We seek, among 9 crystals that contain zirconium, a crystal whose band gap equals 2.7 eV to within 0.1 eV, calculating the band gap of each candidate in turn with VASP using SCAN+rVV10. The mean nearest-neighbour distance of each candidate is known from earlier calculations and is listed in the following table.

| candidate | structure | mean nearest-neighbour distance (Å) |
|---|---|---|
| ZrTiO4 | Pmma | 1.9835 |
| Zr2V2C3N | R-3m | 2.1871 |
| Zr2N2O | I4/mmm | 2.0381 |
| Zr3HfS8 | P-3m1 | 2.5443 |
| Zr2Hf2C3N | R-3m | 2.2802 |
| Zr3TaC4 | Cmmm | 2.2884 |
| ZrTiSe3S3 | Pm | 2.3926 |
| ZrTiO4 | I-4m2 | 1.9807 |
| Zr2Ni | I4/mcm | 2.6919 |

For crystals that contain zirconium, earlier results show that the mean nearest-neighbour distance and the band gap mostly move in opposite directions, with a larger mean nearest-neighbour distance usually coinciding with a smaller band gap, and the search made use of this.

Calculated first, Zr2V2C3N has a band gap of 0.0 eV. Since the target is undershot, the next candidate is ZrTiO4 (I-4m2), whose mean nearest-neighbour distance is smaller at 1.9807 Å, and it returns 2.6 eV. As this result meets the target within the tolerance, this crystal is the one being looked for, and the search was complete after two runs.